### Looking through crystals of 5 elements for a given formation energy

Which of 12 crystals of 5 elements has a formation energy of -1.62 eV/atom, within 0.07 eV/atom? We calculate the formation energy for one candidate at a time with PBEsol in VASP.

For every candidate we already know the mean atomic mass, given in the following table.

```
candidate        structure  mean atomic mass (u)
BaSrZrHfO6          P4_2/m                  59.1
Ta2Nb3WC3N3           P31m                  75.2
Ni8Cu2Ag2SnSb3      I4/mmm                  81.0
Li4H4SeSO10             P1                  15.1
AlGa3GeSb2Te            Cm                  85.0
In6BiSbAs2P2            C2                 102.6
ScAlCuAgS4             I-4                  46.4
Al5Ga2InAs6P2           Pm                  56.3
TiZnCdSnO6              R3                  44.0
Al2Ga2In4Sb3As5       Amm2                  87.0
Al2In2SbAsP2          Pmm2                  67.8
In2CdSnAs3P             P1                  89.6
```

For crystals of 5 elements, earlier results suggest that the formation energy is mostly higher where the mean atomic mass is higher. We let this guide the search.

Starting with AlGa3GeSb2Te, we get -0.13 eV/atom. The value is too high. ScAlCuAgS4 has a lower mean atomic mass, namely 46.4 u, so it comes next, giving -0.96 eV/atom. From the last two results, a straight line reaches the target at a mean atomic mass of about 15.7 u. We take Li4H4SeSO10 (15.1 u), the nearest remaining candidate, and get -1.57 eV/atom. So this is the crystal in question, and no further candidates need to be checked.